## Searching crystals that contain titanium for a target formation energy

The question is which of 13 crystals that contain titanium reaches a formation energy of -1.26 eV/atom, within 0.09 eV/atom. I compute the candidates one by one with LDA in SIESTA.

Earlier calculations provide the mean nearest-neighbour distance for each candidate, as follows.

```
candidate    structure  mean nearest-neighbour distance (Å)
TiSn3Se4S4        C2/m                               2.5418
HfTiCuAs3         Pmm2                               2.5953
ZrHf2TiS8         P2/m                               2.4729
TiSnSe4           Cmmm                               2.5350
Sr2TiPbO6       P4/mmm                               2.1242
TiS2              Pa-3                               2.4215
Ti4CN3            Cmmm                               2.0954
Ti4MoC2N3          R3m                               2.1013
HfTiPb2O6       P4/mmm                               2.1203
Ti2NbWO8            Pm                               1.9408
ZrTi3Si3Ge          Pm                               2.5064
Zr3Ti3Al2Ni       Amm2                               2.6421
ZrTiN2            R-3m                               2.1599
```

Earlier results for crystals that contain titanium show that those with a larger mean nearest-neighbour distance mostly have a higher formation energy. I used this to choose among the candidates. Starting with Zr3Ti3Al2Ni, I obtain a formation energy of -0.29 eV/atom. Since the value is above the target, I choose TiS2, whose mean nearest-neighbour distance is smaller at 2.4215 Å. Its result is -1.30 eV/atom. This crystal meets the target of -1.26 eV/atom, which ends the search.